# Searching crystals that contain magnesium for a target density

We have 16 crystals that contain magnesium and want one whose density is 3.91 g/cm³, give or take 0.20 g/cm³. The density is calculated with rev-vdW-DF2 in VASP 6.6.1, one candidate at a time. Below is the mean atomic mass for every candidate, known before the search starts.

```json
[
  {"candidate": "Mg2Zn2Te2SeS", "structure": "P4mm", "mean atomic mass (u)": 68},
  {"candidate": "MgGe2SnS5", "structure": "P3m1", "mean atomic mass (u)": 50},
  {"candidate": "MgSiF6", "structure": "P4/mmm", "mean atomic mass (u)": 21},
  {"candidate": "Mg2CuCl2O2", "structure": "I4/mmm", "mean atomic mass (u)": 31},
  {"candidate": "MgPbSeS", "structure": "P6_3mc", "mean atomic mass (u)": 86},
  {"candidate": "Li2MgCdF6", "structure": "P4/mmm", "mean atomic mass (u)": 26},
  {"candidate": "MgPb3O4", "structure": "I4mm", "mean atomic mass (u)": 89},
  {"candidate": "MgSn2O3", "structure": "P4mm", "mean atomic mass (u)": 52},
  {"candidate": "MgAl2H8", "structure": "P-3m1", "mean atomic mass (u)": 8},
  {"candidate": "LiMg2P2", "structure": "I4/mmm", "mean atomic mass (u)": 23},
  {"candidate": "MgCu2O3", "structure": "P4mm", "mean atomic mass (u)": 33},
  {"candidate": "MgGa2H8", "structure": "P-3m1", "mean atomic mass (u)": 16},
  {"candidate": "MgGe2SnSe5", "structure": "P3m1", "mean atomic mass (u)": 76},
  {"candidate": "MgB2H8", "structure": "P-3m1", "mean atomic mass (u)": 5},
  {"candidate": "Mg2Al2Se5", "structure": "P-3m1", "mean atomic mass (u)": 55},
  {"candidate": "MgI2", "structure": "CdI2 type", "mean atomic mass (u)": 93}
]
```

Previous calculations on crystals that contain magnesium show a pattern: where the mean atomic mass is higher, the density is mostly higher as well. This steers our choice. Our first calculation, for LiMg2P2, gives 1.98 g/cm³. The result is below the target, so the next pick has a higher mean atomic mass. That is Mg2Al2Se5, with 55 u, and it gives 3.92 g/cm³. This crystal meets the target of 3.91 g/cm³, which completes the search.